## Crystals that contain oxygen: selection by bulk modulus

The bulk modulus of 10 crystals that contain oxygen is calculated one by one with r2SCAN (unnamed code) until one reaches 142.8 GPa within 5.0 GPa.

Candidates with their formation energy, as calculated before:

| candidate | structure | formation energy (eV/atom) |
|---|---|---|
| AlInO3 | cubic perovskite | −2.08 |
| LuNbGe2O8 | I-4m2 | −2.53 |
| MgZn2O3 | P6_3mc | −2.04 |
| NaNbO3 | cubic perovskite | −2.71 |
| MgZnO2 | Pmn2_1 | −2.22 |
| KBiO2 | R-3m | −1.37 |
| SrTiO3 | I4/mcm | −3.46 |
| BaSrAgSbO6 | I-4 | −1.90 |
| GeO2 | I-42d | −1.74 |
| GaInCu2O4 | P-3m1 | −1.36 |

Previous results for crystals that contain oxygen: higher formation energy, mostly lower bulk modulus. Used to order the candidates. The first candidate, NaNbO3, gives 199.2 GPa. Above target. The next candidate, AlInO3, has a higher formation energy of −2.08 eV/atom and returns 205.8 GPa. Against the heuristic: AlInO3 is further from the target. Formation energy is not all that counts. Continuing. Since the result was too high, the next candidate was chosen with a higher formation energy. This was KBiO2 (−1.37 eV/atom), which gave 76.5 GPa. From the last two results, linearly, target at formation energy ≈ −1.73 eV/atom. GeO2 comes closest with −1.74 eV/atom and gives 28.1 GPa. GeO2 moved the result away from the target, against the rule of thumb. Formation energy does not decide alone. Search continues. To bring the result up, MgZn2O3 is calculated next, with a lower formation energy of −2.04 eV/atom. It gives 141.1 GPa. This is the crystal sought. Search closed.